At which shear strain between [100] and [010] does the minimum direct gap of Zr3HfO8 (Pmm2) reach 6.115 eV? We allow a tolerance of 0.010 eV and find the answer with HSE06@PBE calculations in GPAW. The atomic positions and cell shapes come from an earlier relaxation with PBEsol. The settings available to us are limited to 0, +1.5, +3 and +4.5 %, so the search has to stay within these values.

Our first calculation is at 0 %, and the result is 6.282 eV. With +1.5 %, the next run gives 6.217 eV. We chose this setting because the first run, made at one end of the range, gave a value that was too high, which leaves only the settings on one side. If we draw a straight line through the last two results, it meets the target at roughly +3.9 %. We take the closest available setting, +4.5 %, and get 6.007 eV. A linear estimate from the last two runs puts the target at about +3.0 %. The nearest setting we can use is +3 %, which gives 6.122 eV. That result lies within the tolerance, and we can stop here. The search took four runs.